Selecting one of the crystals of space group P6_3/mmc by its maximum zone-centre phonon frequency without LO shift

The search covers 9 crystals of space group P6_3/mmc. The goal is a maximum zone-centre phonon frequency without LO shift within 5.0 cm⁻¹ of 510.9 cm⁻¹, computed with WC in SIESTA for one candidate after another.

Each candidate's mean nearest-neighbour distance is already available from earlier calculations, as shown here.

```
candidate,mean nearest-neighbour distance (Å)
NaAuAs,2.7571
NaCuAs,2.6089
BaTiTe3,2.9680
LuMg2,3.2263
Al,2.8333
Si,2.3610
Na3Sb,3.1178
BaInBi,3.3057
NaAgAs,2.8119
```

Earlier results for crystals of space group P6_3/mmc show that those with a larger mean nearest-neighbour distance mostly have a lower maximum zone-centre phonon frequency without LO shift. This guides the choice. The first calculation, for NaCuAs, gives a maximum zone-centre phonon frequency without LO shift of 263.1 cm⁻¹. This is too low, so the next candidate has a smaller mean nearest-neighbour distance: Si, at 2.3610 Å. It gives 511.9 cm⁻¹. With this result, the crystal fits the target of 510.9 cm⁻¹, and no further candidates are needed. The search took two runs.